For GaInTe2 (I4/mcm), the question is at which pressure the maximum zone-centre phonon frequency without LO shift reaches 225.8 cm⁻¹, within 0.5 cm⁻¹. Calculations with r2SCAN in the unnamed plane-wave code answer it one run at a time. The calculations can only be carried out at a fixed set of settings, namely 0, 1, 2 and 4 GPa.

The first run, at 2 GPa, gives 231.1 cm⁻¹. Since the result lies above the target and one run says nothing about the trend, a second run follows at 4 GPa. The result is 236.2 cm⁻¹. A linear estimate from the last two runs puts the target near -0.1 GPa. The nearest setting we can use is 0 GPa, and it yields 225.5 cm⁻¹. This is close enough to the target of 225.8 cm⁻¹, so the search stops after three runs.